# The pressure at which Zn (hcp) reaches a given mean nearest-neighbour distance

At what pressure does the mean nearest-neighbour distance of Zn (hcp) come to 2.579 Å, within 0.001 Å? This is answered by calculations with vdW-DF-cx, carried out in SIESTA 5.4.2. Within this data set, results can only be looked up at 0, 2, 4, 6 and 8 GPa.

A first run is made at 0 GPa. It gives 2.612 Å. We know that pressure usually brings the atoms closer together. With the value so far too high, the next run is placed at 2 GPa. It gives 2.589 Å. Moving further in the same direction, the run at 6 GPa gives 2.577 Å. The target lies between the results at 2 GPa and 6 GPa, so the next run is at 4 GPa, between the two. It gives 2.583 Å. No available setting gives a result close enough to 2.579 Å. The target lies between the results of two neighbouring settings, 4 GPa and 6 GPa, and neither is within the tolerance. 6 GPa comes closest, with 2.577 Å. On a straight line between the two results, the target falls at about 5.3 GPa.